Calculations with PBE+D3(BJ) in GPAW 26.7.0 are used to find the biaxial strain in the (0001) plane for which CdSe (wurtzite) attains an in-plane stress of −1.0 GPa, to within 0.2 GPa. The settings considered here are restricted to -2.4, -1.2, +1.2 and +2.4 %.

The search is begun at +1.2 %, where 0.9 GPa is found. It is known that more stretching needs more tensile stress. With the current value too high, the calculation was therefore repeated at −2.4 %, which yielded −2.0 GPa. A linear estimate from the last two runs places the target near −1.2 %. The closest setting available is −1.2 %, and it yields −1.0 GPa. This lies within the tolerance, and the search was concluded after three runs.